The aim is a crystal with a band gap of 0.62 eV, within 0.10 eV, chosen from 12 crystals that contain magnesium. Candidates are calculated one by one with SCAN in VASP. For each candidate the mean nearest-neighbour distance is already available from earlier calculations. I list them here.

| candidate | mean nearest-neighbour distance (Å) |
|---|---|
| MgPbSe2 (P4/mmm) | 2.94 |
| MgZrO3 (P4mm) | 2.01 |
| PrMg2Cd (Heusler) | 3.14 |
| MgAg3 (Cu3Au type) | 2.89 |
| Mg3SeS2 (P-6m2) | 2.63 |
| MgSiN2 (I-42d) | 1.83 |
| MgAg (CsCl type) | 2.83 |
| SrMg2InGe (I4mm) | 2.88 |
| K2MgO2 (Immm) | 2.26 |
| MgHgTeSe (Pmm2) | 2.66 |
| Mg2Sb3AsO12 (Cmm2) | 1.93 |
| MgCdGe2As4 (I-4) | 2.49 |

Earlier results for crystals that contain magnesium show that those with a larger mean nearest-neighbour distance mostly have a smaller band gap. I use this to guide my choice.

For Mg3SeS2, the first candidate, I find 2.58 eV.

The result is too high. The next candidate should have a larger mean nearest-neighbour distance, so I take PrMg2Cd, with 3.14 Å, and obtain 0.00 eV.

A straight line through the last two results puts the target at a mean nearest-neighbour distance of about 3.02 Å. Of the crystals left, MgPbSe2 comes nearest, at 2.94 Å, and it gives 0.00 eV.

The result is too low. The next candidate should have a smaller mean nearest-neighbour distance, so I take MgHgTeSe, with 2.66 Å, and obtain 0.67 eV.

The crystal I was looking for is MgHgTeSe, with 0.67 eV.